Screening crystals that contain gallium for a crystal with a given band gap

Which of 11 crystals that contain gallium has a band gap of 2.79 eV, within 0.06 eV? We answer this by calculating candidates one by one with WC in FLEUR. All structures were first relaxed with PBEsol and then used as they were.

For each candidate, the mean atomic mass is known in advance, as listed here.

| candidate | mean atomic mass (u) |
|---|---|
| GaInSbAs (R3m) | 95 |
| AlGa2AsP2 (P3m1) | 51 |
| MgZnGa4O8 (F-43m) | 35 |
| GaIn2N3 (P-3m1) | 57 |
| GaFe3B (Pm-3m) | 50 |
| Al2GaAs3 (I-4m2) | 58 |
| AlGaInAs3 (Imm2) | 73 |
| MnGaNi2 (Heusler) | 61 |
| GaAs (NiAs type) | 72 |
| GaInN2 (Pmc2_1) | 53 |
| AlGaInSb3 (Imm2) | 96 |

Earlier results for crystals that contain gallium show that those with a higher mean atomic mass mostly have a smaller band gap. This guides the choice of the next candidate.

For AlGaInSb3, the first candidate, the result is 0.15 eV. The result is too low. Following the rule of thumb, we pick MgZnGa4O8, which has a lower mean atomic mass of 35 u, and obtain 2.81 eV. The result agrees with 2.79 eV within the tolerance, so this is the crystal that was sought.